Here is the search for an elastic constant C11 of 52 GPa, within 10 GPa, among 9 crystals that contain indium. Each candidate was calculated in turn with SevenNet-l3i5 in SevenNet 0.13.0.

From calculations done before, the formation energy of each candidate is as follows:

| candidate | formation energy (eV/atom) |
|---|---|
| AlGa4InSb6 (P3m1) | −0.1239 |
| In2CdSiO6 (R-3) | −1.6844 |
| AlInSbP (P-4m2) | −0.2306 |
| Al2In4As3P3 (P3m1) | −0.3136 |
| AlIn4P5 (R3m) | −0.2880 |
| InNi4Si (P-6m2) | −0.2246 |
| AlInO3 (R32) | −2.1998 |
| ScInN2 (P4/mmm) | −0.7895 |
| ScInCu2O4 (P-3m1) | −1.7565 |

Earlier results for crystals that contain indium show that those with a higher formation energy mostly have a lower elastic constant C11, so I used that to guide the choice.

1. First up was AlIn4P5, with a result of 117 GPa.
2. That is too high, so the next candidate needed a higher formation energy: AlGa4InSb6, with −0.1239 eV/atom. It gave 56 GPa.

That matches the target of 52 GPa, so the search among the crystals ended here after two runs.